## Matching a wanted minimum direct gap within crystals of space group Pnma

The aim is to find, among 9 crystals of space group Pnma, a crystal with a minimum direct gap of 2.1 eV, accepted within 0.1 eV. Each candidate is calculated separately with r2SCAN, using VASP 6.6.1. The calculations start from structures that were relaxed earlier with PBE.

The mean atomic mass of each candidate is already known and is listed below.

| candidate | mean atomic mass (u) |
|---|---|
| ScGaO3 | 33 |
| LaInO3 | 60 |
| LaYO3 | 55 |
| Li2HIO | 32 |
| TiO2 | 27 |
| Sr2Si | 68 |
| Sc2PbS4 | 61 |
| Na2S | 26 |
| CaF2 | 26 |

For crystals of space group Pnma, earlier results indicate that the minimum direct gap is mostly smaller where the mean atomic mass is higher. The search uses this to decide which candidate to try.

1. The search begins with LaInO3, which gives 3.3 eV.
2. The last result exceeds the target, so Sr2Si is calculated next, with a higher mean atomic mass of 68 u. It gives 0.6 eV.
3. The last two results, joined by a straight line, meet the target at a mean atomic mass of about 64 u. Of the remaining crystals, Sc2PbS4 (61 u) is closest. It gives 2.1 eV.

With this result inside the tolerance, the crystal is identified, and the workflow stops after three runs.